Selecting from crystals that contain aluminium by elastic constant C33

This section searches 8 crystals that contain aluminium for an elastic constant C33 of 199 GPa, within 8 GPa. Each candidate is calculated in turn with PET-OMAD-S in UPET 0.3.1.

For each candidate, the formation energy is already known from previous calculations. The table collects these values.

| candidate | structure | formation energy (eV/atom) |
|---|---|---|
| Al2In3Sb3As2 | R3m | -0.1224 |
| ScAlN2 | R3m | -1.5016 |
| Al2CuPt | P-3m1 | -0.4543 |
| Al5AsP4 | I-4m2 | -0.5383 |
| ScAl2GaN4 | P3m1 | -1.2825 |
| AlGa3Bi4 | R3m | 0.0719 |
| Al4InSb5 | R3m | -0.1006 |
| AlAs | wurtzite | -0.4281 |

For crystals that contain aluminium, earlier results link formation energy and elastic constant C33. A higher value of one mostly comes with a lower value of the other. The choice of candidates follows this.

A first calculation for Al2In3Sb3As2 yields an elastic constant C33 of 97 GPa.

This is below the target. The next crystal is Al5AsP4, whose formation energy of -0.5383 eV/atom is lower. It gives 116 GPa.

Too low a value calls for a lower formation energy. The next candidate is ScAl2GaN4, at -1.2825 eV/atom. The result is 290 GPa.

The search ends without a match. The results so far place the wanted formation energy between -1.2825 eV/atom and -0.5383 eV/atom. None of the untried candidates has a formation energy in that range. The closest result is that of Al5AsP4, at 116 GPa. The search used three runs in total.